Tuning the band gap of TiO2 (I4_1/amd) by pressure

For TiO2 (I4_1/amd), the pressure is adjusted until the band gap comes to 1.98 eV, within 0.01 eV. The band gap is calculated with LDA in CP2K. Runs are available only at 0, 2.5, 5 and 7.5 GPa.

The first setting is 0 GPa. It gives 2.01 eV. The starting setting was the most extreme one available. Its value exceeded the target. Settings on the far side do not exist, so the search moved the other way. With 5 GPa, the value is 1.96 eV. From a straight line through the last two runs, the target lies at about 3.0 GPa. At 2.5 GPa, the nearest setting, the result is 1.98 eV. The value 1.98 eV at 2.5 GPa lies within the tolerance. The target of 1.98 eV is reached.